The aim is a minimum direct gap of 3.94 eV for Sr2TiSnO6 (P4/mmm), within 0.01 eV, and the pressure needed for it is determined by calculation (HSE06+D3(BJ)-ATM, the unnamed code). The structures used here had been relaxed beforehand with PBEsol. The choice of setting is confined to 0, 2, 4 and 8 GPa, as runs cannot be performed anywhere else.

A first run was made at 0 GPa, giving 3.88 eV.

As the value from the first run, made at the edge of the available settings, was too low, only settings on one side are left to be considered. The run with 4 GPa gives 3.94 eV. The result lies within the tolerance of the target, and no further runs are made. In total, two runs were required.